A density of 4.911 g/cm³, within 0.090 g/cm³, is sought among 12 crystals that contain selenium. The density of each candidate is obtained separately from an LDA calculation in CP2K. The mean atomic mass of every candidate is already known and is listed below.

| candidate | structure | mean atomic mass (u) |
|---|---|---|
| CdPb2SeS2 | P3m1 | 111.7 |
| ZnHgTeSe | R3m | 118.1 |
| Al8Te2Se3S3 | P3m1 | 50.3 |
| Cd4Te3Se | R3m | 113.9 |
| FeSe | zinc blende | 67.4 |
| Cd4Te2SeS | Pm | 102.0 |
| In2SnTe2Se2 | R3m | 108.8 |
| YHSe | P-6m2 | 56.3 |
| Ga2Ge2Se5 | P-3m1 | 75.5 |
| In2CuBiSe2 | I-4m2 | 110.0 |
| Zn7Se3S4 | R3m | 58.8 |
| Cd6Te2Se3S | C2/m | 99.9 |

Within crystals that contain selenium, previous results suggest that a higher mean atomic mass usually comes with a higher density, so the mean atomic mass serves as a guide.

The calculation for In2CuBiSe2, the first candidate, yields a density of 6.626 g/cm³.

To bring the result down, a crystal with a lower mean atomic mass is needed, and Ga2Ge2Se5, with a mean atomic mass of 75.5 u, gives 5.988 g/cm³.

Since the result lies above the target, the next candidate should have a lower mean atomic mass. The crystal Al8Te2Se3S3, with 50.3 u, gives 3.461 g/cm³.

The last two results, taken on a straight line, point to a mean atomic mass of about 64.8 u, so FeSe is chosen, whose mean atomic mass of 67.4 u is closest among those left. It gives 6.519 g/cm³.

Following a straight line through the last two results, the target should lie at a mean atomic mass of about 58.4 u. The nearest candidate still available is Zn7Se3S4, with 58.8 u, and it gives 4.878 g/cm³.

The value is close enough to the target of 4.911 g/cm³, so the search ends with this crystal.